Which strain along [100] under uniaxial stress gives TiVSi2Ge2 (F222) a volume per atom of 13.913 Å³, within 0.010 Å³? Runs with PET-OMAD-S in UPET 0.3.1 settle it. Runs are possible only at the following settings: -1.6, -0.8, 0, +0.8 and +1.6 %.

Starting at 0 % gives 13.986 Å³. The value so far is too high. Since stretching a crystal usually gives it more volume, the next setting is -1.6 %. It gives 13.842 Å³. The last two results, joined by a straight line, hit the target at about -0.81 %. A run at -0.8 %, the nearest setting, gives 13.914 Å³. That result is close enough to 13.913 Å³. The search stops after three runs.